## Search of crystals of space group Pm for a given longitudinal speed of sound

Target: a longitudinal speed of sound of 6.4 km/s within 0.1 km/s, among 11 crystals of space group Pm. Each candidate is calculated in turn with PET-OMAD-S in UPET. Values of mean nearest-neighbour distance for the candidates, taken from earlier calculations:

| candidate | mean nearest-neighbour distance (Å) |
|---|---|
| Zn5Hg3S8 | 2.3565 |
| ZrHfTi2Si3Ge | 2.5470 |
| MgZn2CdTe4 | 2.6764 |
| WSiC2 | 1.9153 |
| Ge6Te2Se3S | 2.6755 |
| Ag3Ir3W4Mo2 | 2.6995 |
| LaLu4Sc3S12 | 2.5847 |
| Sn6Te2Se3S | 2.9548 |
| Pb6Te2Se3S | 3.0492 |
| Nb5Pt3Si8 | 2.4806 |
| TaNbSe3 | 2.5642 |

The choice is guided by earlier results for crystals of space group Pm: where the mean nearest-neighbour distance is larger, the longitudinal speed of sound is mostly lower.

For Ag3Ir3W4Mo2, the first candidate, the longitudinal speed of sound is 5.0 km/s. Since the value is too low, the search moves to a smaller mean nearest-neighbour distance: Zn5Hg3S8 (2.3565 Å), giving 4.2 km/s. The result for Zn5Hg3S8 goes the wrong way, showing that mean nearest-neighbour distance is not all that counts. The search continues. Since the value is too low, the search moves to a smaller mean nearest-neighbour distance: WSiC2 (1.9153 Å), giving 6.4 km/s. The target of 6.4 km/s is met by WSiC2, with 6.4 km/s, after three runs.